# Which pressure gives Rb2TaNbO6 (Pmm2) the desired band gap

For Rb2TaNbO6 (Pmm2), we search for the pressure that gives a band gap of 1.96 eV within 0.02 eV. The runs use PBE in VASP. All geometries had been optimized with r2SCAN before this work. Calculations are available only at 0, 5, 10 and 20 GPa.

Run one uses 0 GPa and gives 2.32 eV. The search began at an end of the available settings. That result exceeds the target. The next candidate is 5 GPa, on the only side left. It yields 2.08 eV. The change was in the right direction but too small. We go further, to 10 GPa, and obtain 1.95 eV. It matches the target of 1.96 eV within the tolerance. No further runs are needed. Interpolated, the setting for exactly 1.96 eV is about 9.62 GPa.